**GaIn3P4 (Amm2): adjusting share of P replaced by As to reach a set lattice parameter b**

We looked for the share of P replaced by As at which GaIn3P4 (Amm2) has a lattice parameter b of 8.233 Å, to within 0.020 Å, using PBEsol in the unnamed plane-wave code. The possible settings were 0, 25, 50, 75 and 100 %, and runs were restricted to these.

A first run was made at 100 % and gave 8.467 Å. After the first run at the end of the range gave too high a value, the only settings left were on one side of it. We ran 75 % next. The result was 8.404 Å. The last two runs, joined by a straight line, pointed to about 7 %. The next run was at 0 %, the nearest available setting, and gave 8.162 Å. A straight line through the last two runs reached the target at about 22 %. The nearest available setting was 25 %, which gave 8.244 Å. That result met the target of 8.233 Å, and no further runs were made.